Dependence of the mean nearest-neighbour distance of Ta2Co3Mo3 (Amm2) on pressure

For Ta2Co3Mo3 (Amm2), the pressure yielding a mean nearest-neighbour distance of 2.5785 Å to within 0.0010 Å is sought. PBE calculations with SIESTA 5.4.2 are used for this purpose. The accessible settings were limited to 0, 2.5, 5, 7.5 and 10 GPa, and no intermediate values were considered.

At 0 GPa, a value of 2.5855 Å is obtained. Because pressure usually brings the atoms closer together and the current value was too high, 5 GPa was chosen for the next run, giving 2.5716 Å. A straight line through the last two runs reaches the target at about 2.5 GPa. The nearest available setting, 2.5 GPa, gives 2.5784 Å. The tolerance is therefore satisfied, and the search was completed after three runs.